The task is to determine at which biaxial strain in the (0001) plane the strain normal to the plane of Fe2CoNi2 (R-3m) comes to 0.37 % within 0.08 %. Each run is a PBEsol calculation in VASP 6.6.1. Only the settings -1.5, -0.75, +0.75 and +1.5 % are open to calculation, so the search proceeds over this list alone.

Our first run is made at +0.75 %, and it gives −0.39 %. So far the value is too low. Since a crystal that is stretched in a plane usually gets thinner across it, the next setting should lie on the side that corrects this, and we therefore try −0.75 %, which gives 0.39 %. This is within the tolerance of the target, so the search ends here. By interpolation between the runs, the exact target of 0.37 % corresponds to about −0.712 %.